The formation energy of crystals that contain niobium and the search for a target value

This section describes a search among 11 crystals that contain niobium for a formation energy of −1.2447 eV/atom, allowing 0.0400 eV/atom. Candidates are calculated one at a time with PET-OMat-S in UPET 0.3.1. The table below lists the mean nearest-neighbour distance of each candidate, as known from earlier calculations.

```
candidate,structure,mean nearest-neighbour distance (Å)
HfNbMoN3,Imm2,2.164
ZrNb2CN2,I4/mmm,2.210
Nb2SiC,Pmmn,2.264
TiNb2N3,C2/m,2.142
Nb3Co12Mo,P4/mmm,2.536
TaNb3B4,Pm-3m,2.309
Hf2NbN3,Immm,2.231
HfNbGa4,Pmmm,2.647
TaNbAsP,Pc,2.568
Nb4GaSe8,F-43m,2.522
Ta3Nb2WC6,P-62m,2.249
```

Among crystals that contain niobium, a larger mean nearest-neighbour distance mostly goes with a higher formation energy, as earlier results show. This tells us which candidates to try first. Our first calculation is for Nb2SiC, and the result is −0.3231 eV/atom. This is too high, so the next candidate should have a smaller mean nearest-neighbour distance. We take HfNbMoN3, with a mean nearest-neighbour distance of 2.164 Å, and obtain −1.0311 eV/atom. The result lies above the target, and we therefore turn to a crystal with a smaller mean nearest-neighbour distance: TiNb2N3, whose mean nearest-neighbour distance is 2.142 Å. It gives −1.2217 eV/atom. This is close enough to the target of −1.2447 eV/atom, so this is the crystal we set out to find.